The task: find, among 9 crystals that contain iodine, a crystal whose minimum direct gap equals 3.12 eV to within 0.10 eV. MS2 calculations in GPAW 26.7.0 handle one candidate at a time. The structures come from a prior relaxation with PBE. The table below lists the known mean atomic mass of each candidate.

\begin{tabular}{lrr}
\hline
candidate & structure & mean atomic mass (u) \\
\hline
RbIO4 & I4\_1/a & 46 \\
Zn2As3I & C2/c & 80 \\
KIO4 & I4\_1/a & 38 \\
Na2SbH2I & Pm & 49 \\
Na3ICl2 & P-3m1 & 44 \\
LiAg2SbI6 & P4/m & 111 \\
LiCu2SbI6 & P4/m & 102 \\
Na2LiSbI6 & P4/m & 94 \\
CsI3 & Pnma & 128 \\
\hline
\end{tabular}

Earlier results on crystals that contain iodine guide the search. In that group, crystals whose mean atomic mass is higher mostly have a smaller minimum direct gap.

First we compute Na2SbH2I and find a minimum direct gap of 1.35 eV. That is too low, so we take a crystal with a lower mean atomic mass: KIO4, with 38 u. It gives 3.17 eV. The result satisfies the target 3.12 eV, so the search ends here. It takes two runs.